The task: find among 9 crystals of space group Cm one whose minimum direct gap is 0.52 eV, within 0.10 eV. I worked through the candidates one at a time with RPBE in SIESTA. The structures themselves come from an earlier relaxation with PBE. The mean atomic mass is already known for all candidates, as listed here:

<table>
<tr><th>candidate</th><th>mean atomic mass (u)</th></tr>
<tr><td>Al2Ga2InSb5</td><td>91.70</td></tr>
<tr><td>YAl2Ga4InN8</td><td>40.54</td></tr>
<tr><td>Y2SiGeO7</td><td>35.50</td></tr>
<tr><td>ZnBe5O6</td><td>17.20</td></tr>
<tr><td>Na3Tl2Ag3Se4</td><td>93.10</td></tr>
<tr><td>Na3Ag3Au2Se4</td><td>91.87</td></tr>
<tr><td>NbVO5</td><td>31.98</td></tr>
<tr><td>Na3Li2Ag3Se4</td><td>60.20</td></tr>
<tr><td>Al2B2PN3</td><td>18.57</td></tr>
</table>

Earlier results for crystals of space group Cm show that those with a higher mean atomic mass mostly have a smaller minimum direct gap, and I used this to guide my choice.

First up is Al2Ga2InSb5, with a minimum direct gap of 0.35 eV. The value is too low, so the next candidate has a lower mean atomic mass: Na3Li2Ag3Se4, at 60.20 u, giving 0.54 eV. This is the crystal I was looking for, and the search ends after two runs.